## Step by step: choosing the biaxial strain in the (001) plane for a wanted volume per atom in Tl4PbTe3 (I4/mcm)

For Tl4PbTe3 (I4/mcm), we looked for the biaxial strain in the (001) plane at which the volume per atom was 33.995 Å³, give or take 0.050 Å³. We ran PET-MAD-S 1.6 in UPET at one setting after another. We restricted ourselves to 0, +0.75, +1.5 and +2.25 %, because no calculations could be carried out at any other setting.

We started at 0 % and got 33.415 Å³. We were too low at this stage. Since stretching a crystal usually gives it more volume, we moved to +0.75 %, on the side that should correct this. That run gave 33.714 Å³. From the last two points, a straight line gave about +1.45 % for the target. The nearest available setting was +1.5 %. It gave 34.013 Å³. The value lay within the tolerance, and the search was complete after three runs.